Picking one of the crystals with the Heusler structure by its maximum zone-centre phonon frequency without LO shift

Here we search among crystals. There are 8 crystals with the Heusler structure to choose from. We want a maximum zone-centre phonon frequency without LO shift of 337.03 cm⁻¹ (within 10.00 cm⁻¹). Each calculation uses SIESTA with WC and covers one candidate.

Earlier calculations give the mean nearest-neighbour distance of each candidate. They are listed below.

\begin{tabular}{lr}
\hline
candidate & mean nearest-neighbour distance (Å) \\
\hline
Cs2BrF & 3.4479 \\
LiGa2Pd & 2.6514 \\
LiAl2Pd & 2.6337 \\
LiHg2Bi & 3.1152 \\
LaInCu2 & 2.9261 \\
LiIn2Pd & 2.8435 \\
MnTlNi2 & 2.6133 \\
CuHg2Bi & 3.0233 \\
\hline
\end{tabular}

Here a rule from crystals with the Heusler structure helps. As the mean nearest-neighbour distance goes up, the maximum zone-centre phonon frequency without LO shift mostly goes down in these crystals. We choose accordingly. We begin with LiHg2Bi. Its calculated maximum zone-centre phonon frequency without LO shift is 178.78 cm⁻¹. With the result below the target, the search moved to LiIn2Pd, whose mean nearest-neighbour distance is smaller at 2.8435 Å, and obtained 331.12 cm⁻¹. That is our crystal. In total we made two runs.